## Finding the biaxial strain in the (100) plane for a target mean nearest-neighbour distance in LiInI2Br2 (P2/m)

The task is to find the biaxial strain in the (100) plane that gives LiInI2Br2 (P2/m) a mean nearest-neighbour distance of 2.7592 Å. The result may differ from the target by 0.0020 Å. Each run uses PBE+D3(BJ) in GPAW 26.7.0. The available settings are limited to -1, 0, +1 and +2 %.

The first setting tried is 0 %. The calculation gives 2.7693 Å. The current value is too high. From physics, stretching a crystal usually moves its atoms apart. The search therefore moves to −1 %. This run gives 2.7593 Å. The result falls inside the tolerance. The search is complete.